Target for this search: a c-axis Drude plasma energy of 4.97 eV, within 0.20 eV, among 11 crystals of space group P4/mmm. Candidates are calculated in turn with PBEsol in the unnamed code. Listed here is Fermi velocity for the candidates, as found in earlier calculations.

```
candidate  mean Fermi velocity (×10⁵ m/s)
NbWMo2                              7.311
AgPd2Sn                             5.093
NbNi2Rh                             2.377
NbMo3                               7.188
ZrVGe2                              2.535
AlNi2Cu                             4.478
CuAg2Rh                             3.791
HfTiGe2                             3.530
NbAu3                               6.212
TiRu2Ge                             3.344
TiAlW2                              4.095
```

Earlier results for crystals of space group P4/mmm show that those with a higher Fermi velocity mostly have a higher c-axis Drude plasma energy. This guides the choice among the candidates.

For the first candidate, ZrVGe2, the c-axis Drude plasma energy comes out at 3.38 eV. Since the result is too low, CuAg2Rh is chosen next for its higher Fermi velocity of 3.791 ×10⁵ m/s, and it gives 4.86 eV. Here the result is within the tolerance around the target 4.97 eV, so this is the crystal sought.